The question was which of 15 crystals that contain nickel has a mean nearest-neighbour distance of 2.563 Å, within 0.010 Å. The mean nearest-neighbour distance had to be calculated with optB88-vdW in VASP for one candidate at a time.

For all candidates the mean atomic mass was already available, as follows:

| candidate | mean atomic mass (u) |
|---|---|
| Al3NiRu2 (P4/mmm) | 56.96 |
| FeNi (WC type) | 57.27 |
| CoNiSe3 (R-3) | 70.91 |
| Ni3Ge (Cu3Au type) | 62.18 |
| LiAl2Ni (Heusler) | 29.90 |
| Al2CoNi (Heusler) | 42.90 |
| NiRu2Si6 (Immm) | 47.70 |
| Co2NiRuSi8 (Cm) | 41.86 |
| NiSe (NiAs type) | 68.83 |
| AlNi (R-3m) | 42.84 |
| Fe2NiPt (P2/m) | 91.37 |
| NiPd2Si6 (Immm) | 48.89 |
| NiCu2Bi (Heusler) | 98.69 |
| NiTe (NiAs type) | 93.15 |
| Fe2CoNi (P4/mmm) | 57.33 |

In earlier results for crystals that contain nickel, the mean atomic masses and mean nearest-neighbour distances mostly rise together, a higher mean atomic mass going with a larger mean nearest-neighbour distance. I used this when choosing among the candidates. I began with AlNi, whose mean nearest-neighbour distance came out as 2.499 Å. As the value was too low, I moved to Al3NiRu2, whose mean atomic mass of 56.96 u is higher. It gave 2.560 Å. This crystal is therefore the one sought, found after two runs.